Selecting among crystals that contain indium by extinction coefficient at 589 nm

Which of 10 crystals that contain indium has an extinction coefficient at 589 nm of 0.21, within 0.03? We answer this by calculating the extinction coefficient at 589 nm of one candidate after another with r2SCAN in VASP 6.6.1.

The following table lists the minimum direct gap of the candidates, taken from earlier calculations.

| candidate | structure | minimum direct gap (eV) |
|---|---|---|
| In2S3 | Cc | 2.11 |
| GaInCu2S4 | I-42m | 0.61 |
| Sc2In2N3F3 | C2 | 2.38 |
| In2Te3 | I4_1md | 1.67 |
| Li2GaInS4 | I-42m | 2.56 |
| La2AlInO6 | R-3 | 5.04 |
| TaNbIn2O8 | P2 | 4.06 |
| InTe | I4/mcm | 0.25 |
| In3Os | P4_2/mnm | 0.88 |
| AlGa4In3N8 | Pm | 1.15 |

Earlier results for crystals that contain indium show that those with a larger minimum direct gap mostly have a lower extinction coefficient at 589 nm. This guides the choice of candidates.

For La2AlInO6, the first candidate, the extinction coefficient at 589 nm comes out as 0.00.

To raise the result, we select TaNbIn2O8, with a smaller minimum direct gap of 4.06 eV. Its value is 0.00.

This is below the target, so a crystal with a smaller minimum direct gap is next: Li2GaInS4, with 2.56 eV. It gives 0.00.

The value is too low. We therefore turn to In2Te3, whose minimum direct gap is smaller at 1.67 eV, and obtain 0.20.

The search is thus complete after four runs, with this crystal as the result.